## Dependence of the mean nearest-neighbour distance of GeTe (R3m) on biaxial strain in the (0001) plane

This section determines the biaxial strain in the (0001) plane for which the mean nearest-neighbour distance of GeTe (R3m) is 2.8366 Å within 0.0020 Å. All runs use PBEsol in GPAW 26.7.0. Runs are available at -1.5, -0.75, 0, +0.75 and +1.5 % and at no intermediate or further settings.

The run at 0 % is the first and gives 2.8272 Å. It is known that stretching a crystal usually moves its atoms apart. With the current value too low, this points to +1.5 % as the next setting. The run gave 2.8488 Å. A straight line through the last two runs reaches the target at about +0.65 %. The nearest available setting is +0.75 %, which gives 2.8378 Å. The result is within the tolerance, which ends the search. In total, three runs were needed.